## Finding the strain along [0001] under uniaxial stress at which CoPdO2 (R-3m) reaches a target volume per atom

We sought the strain along [0001] under uniaxial stress at which the volume per atom of CoPdO2 (R-3m) reaches 10.17 Å³, within 0.01 Å³, using PBEsol+U calculations in the unnamed code. Within this study, runs can be made at -2, -1, 0, +1 and +2 % and at no other setting.

Our initial setting of +1 % gives 10.13 Å³.

At this stage the result was too low. It is known that stretching a crystal usually gives it more volume, so +2 % was chosen next, giving 10.17 Å³. Since this result is within the tolerance, no further runs were needed. In total, the search took two runs.